The question here is at which biaxial strain in the (001) plane the mean nearest-neighbour distance of GePb4C3 (P-4m2) reaches 2.4091 Å, within 0.0020 Å. We answer it with revPBE+D3(BJ) calculations in CP2K 2026.2. You can choose from -3, -1.5, 0, +1.5 and +3 %. Other settings cannot be run.

The first run, at 0 %, gives 2.3879 Å.

The current result is too low. It is known that stretching a crystal usually moves its atoms apart, so the search continues with +1.5 %. This gives 2.3984 Å.

Going by a straight line through the two latest results, the target should be at roughly +3.0 %. So we take +3 %, the nearest available, and obtain 2.4087 Å.

This meets the target within the tolerance. The search took three runs in total.